Among 16 crystals of three elements, we seek one with a band gap of 4.5 eV to within 0.1 eV, calculating the band gap with PBE0@PBE in GPAW for one candidate at a time. The crystal structures had previously been relaxed with r2SCAN+rVV10.

The table below lists the previously known mean atomic mass of each candidate.

| candidate | mean atomic mass (u) |
|---|---|
| MgSnO2 (P4/nmm) | 44 |
| SrSnBr4 (P4/nmm) | 88 |
| Ge4TeSe3 (Pm) | 82 |
| InBN2 (P-62m) | 38 |
| Hg2WO4 (C2/c) | 93 |
| GaBN2 (Pmm2) | 27 |
| MgSnS2 (P4/nmm) | 52 |
| AlB2N3 (Fmm2) | 15 |
| W3MoSe8 (P-6m2) | 107 |
| GaBN2 (P-62m) | 27 |
| MgSnSe2 (P4/nmm) | 75 |
| Mo4Te7Se (P3m1) | 113 |
| ZnSnO2 (P4mm) | 54 |
| Hg2MoO4 (C2/c) | 80 |
| W3MoTe8 (P-6m2) | 139 |
| W3MoO8 (P-6m2) | 65 |

Previous results for crystals of three elements reveal an inverse correlation: those with a higher mean atomic mass mostly exhibit a smaller band gap. This informs the order of evaluation.

ZnSnO2 is calculated first and gives 2.9 eV.

As this falls short of the target, a crystal with a lower mean atomic mass is chosen next: AlB2N3, with 15 u, which gives 4.8 eV.

The result is above the target, so GaBN2 (Pmm2), with a higher mean atomic mass of 27 u, is calculated next and gives 4.4 eV.

The target is reproduced within the tolerance, and this crystal is accordingly selected.